The question is which of 11 crystals that contain nickel has a bulk modulus of 116 GPa, within 7 GPa. The bulk modulus was calculated for one candidate at a time, with MACE-MPA-0 in MACE 0.3.16. From earlier calculations, the volume per atom is already available for all candidates:

| candidate | volume per atom (Å³) |
|---|---|
| CoNiTe4 (P-3m1) | 23.422 |
| GaNi3 (Cu3Au type) | 11.478 |
| NiMo3 (Pm-3n) | 14.666 |
| Ni2SiAs (Pmn2_1) | 13.157 |
| InCoNi (P3m1) | 14.753 |
| TaNiSi2 (Pmn2_1) | 13.054 |
| Al5NiAg2 (Pmm2) | 15.574 |
| NiAuPb4 (I422) | 24.567 |
| LiGaNiCl6 (P-31c) | 19.774 |
| Ni12Pd2Pt (C2/m) | 12.041 |
| Ni4Bi3Sb (P-6m2) | 19.427 |

The choice of the next candidate is guided by earlier results for crystals that contain nickel, in which a larger volume per atom mostly coincided with a lower bulk modulus. The calculation for Ni4Bi3Sb, the first candidate, gives 92 GPa. Since the result is below the target, I chose a crystal with a smaller volume per atom, namely Al5NiAg2 (15.574 Å³), which gave 93 GPa. The value is too low. Moving to a smaller volume per atom, the next candidate was NiMo3, with 14.666 Å³, and it gave 279 GPa. Draw a straight line through the last two points. It reaches the target at a volume per atom of roughly 15.462 Å³. InCoNi, at 14.753 Å³, is the closest match left. It gives 112 GPa. The result agrees with 116 GPa, which identifies this crystal as the one sought.